Among 14 crystals of space group Pmn2_1, the one with a band gap of 2.84 eV, within 0.20 eV, is sought. Candidates are calculated one after another with PBE0@PBE, using GPAW. These calculations used structures relaxed in advance with PBEsol.

The following table gives the known mean atomic mass of every candidate.

```
candidate  mean atomic mass (u)
CdSeO4                       43
CdTeO4                       51
GaAl3N4                      26
CdSe4S                       77
LiGaS2                       35
AgAsF4                       43
Zn3WN4                       55
HfMoO5                       51
In2TeS                       97
GaAlN2                       31
Li2CdSnS4                    47
CdSO4                        35
AlBN2                        16
LiSbBr2F2                    54
```

In selecting candidates, use was made of the observation that crystals of space group Pmn2_1 with a higher mean atomic mass mostly have a smaller band gap, according to earlier results.

1. The first candidate is In2TeS, with a calculated band gap of 1.28 eV.
2. This result is too low, so a crystal with a lower mean atomic mass is taken next: Zn3WN4, with 55 u. It gives 4.62 eV.
3. A linear estimate based on the two most recent results suggests a mean atomic mass near 77 u. Calculated next is CdSe4S, the nearest remaining at 77 u, giving 2.12 eV.

Within the set of candidates, the search produced no match. According to the results and the rule governing the search, a mean atomic mass between 55 u and 77 u would be required. No untried candidate has a value in this interval. The result closest to it was 2.12 eV, for CdSe4S.